Calculations with MGGAC in VASP serve to locate the biaxial strain in the (110) plane at which GaAs (zinc blende) reaches a minimum direct gap of 1.831 eV, within 0.020 eV. All calculations start from structures previously relaxed with r2SCAN. Only the settings -1, 0, +1 and +2 % were available for the runs.

A first run is made at 0 % and gives 2.047 eV.

Since the value is above the target and a single run gives no direction, a second run follows at +2 %, giving 1.627 eV.

Drawing a straight line through the last two results puts the target at about +1.0 %. Of the available settings, +1 % is nearest, and it gives 1.841 eV.

That result lies close enough to 1.831 eV, so no further run is needed.